The aim was to find the biaxial strain in the (0001) plane that brings the volume per atom of FeCo (WC type) to 10.966 Å³, within a tolerance of 0.010 Å³, on the basis of SevenNet-l3i5 calculations carried out in SevenNet. Runs can be carried out only at -1.5, -1, -0.5 and 0 %, with no intermediate settings.

We began at 0 %, which yields 11.037 Å³. With the current value too high, the choice of the next setting follows from the fact that stretching a crystal usually gives it more volume. Accordingly, -1 % is calculated next and yields 10.886 Å³.

From a straight line through the last two points, the target should lie at roughly -0.47 %. The run at -0.5 %, the nearest setting available, yields 10.961 Å³. Since this is within the tolerance, the search is complete after three runs.